The task is to find a crystal with a density of 3.26 g/cm³, within 0.30 g/cm³. There are 9 crystals that contain platinum to choose from. We calculate them one by one with PET-OMat-S+D3(BJ) in UPET 0.3.1.

Each candidate's mean atomic mass is known in advance. It is listed below.

```
candidate              mean atomic mass (u)
K2PtCl4 (P4/mmm)                      59.30
PtSn2Se4S2 (Cm)                       90.28
Pt3Se5S (P31m)                       112.46
Hf2InPt2Sb (I-42d)                   163.95
HfPtS4 (P2/m)                         83.64
PtSnSe2S2 (C2/m)                      89.31
Pt4SeS7 (P3m1)                        90.31
HfPtGe (half-Heusler)                148.73
PtSnSe3S (Pm)                         97.13
```

Among crystals that contain platinum, a higher mean atomic mass mostly goes with a higher density. Earlier results show this. It guides our choice.

First we calculate Pt3Se5S. Its density is 9.55 g/cm³. This is too high. So we pick a crystal with a lower mean atomic mass: HfPtS4, with 83.64 u. It gives 6.99 g/cm³. The value is above the target. Next comes K2PtCl4, whose mean atomic mass is lower at 59.30 u. The result is 3.44 g/cm³. With this crystal the search is complete.